Target: formation energy equal to −1.301 eV/atom within 0.100 eV/atom, among 15 crystals that contain carbon. Method MS2, code GPAW, one candidate per run.

Earlier calculations give the following mean nearest-neighbour distances for the candidates:

| candidate | mean nearest-neighbour distance (Å) |
|---|---|
| LiBC (P6_3/mmc) | 1.84 |
| Ga2CS (R3m) | 2.09 |
| Ga4C (Pm-3m) | 2.33 |
| KSrCO3F (P-6m2) | 1.83 |
| Ge3C (P-4m2) | 2.16 |
| Ga4C (P-43m) | 2.06 |
| Al4SeCN2 (I-42m) | 2.00 |
| Ga4SeC2S (I-4) | 2.12 |
| TaC (rock salt) | 2.22 |
| NaSrCO3F (P-6m2) | 1.81 |
| NaCNO (R3m) | 1.50 |
| Al4CN2O (I-42m) | 1.91 |
| TaVC2 (P-6m2) | 2.13 |
| Cu2C (antifluorite) | 2.14 |
| RbSrCO3F (P-6m2) | 1.85 |

In crystals that contain carbon, the mean nearest-neighbour distance and formation energy have mostly moved together in earlier results: a larger mean nearest-neighbour distance, a higher formation energy. That is used to pick the next candidate. TaC first: −0.593 eV/atom. Since the value is too high, a smaller mean nearest-neighbour distance is needed. Ga2CS, with 2.09 Å, gives −0.023 eV/atom. For Ga2CS the value moved away from the target. The tendency with mean nearest-neighbour distance does not hold here. Since the value is too high, a smaller mean nearest-neighbour distance is needed. RbSrCO3F, with 1.85 Å, gives −2.432 eV/atom. A straight line through the last two results puts the target at a mean nearest-neighbour distance of about 1.96 Å. The closest remaining candidate is Al4SeCN2 (2.00 Å), which gives −0.788 eV/atom. Linear estimate from the last two points: mean nearest-neighbour distance about 1.95 Å. Nearest candidate left: Al4CN2O at 1.91 Å. Result: −1.367 eV/atom. That is close enough to −1.301 eV/atom to be within the tolerance, so this crystal is the one sought.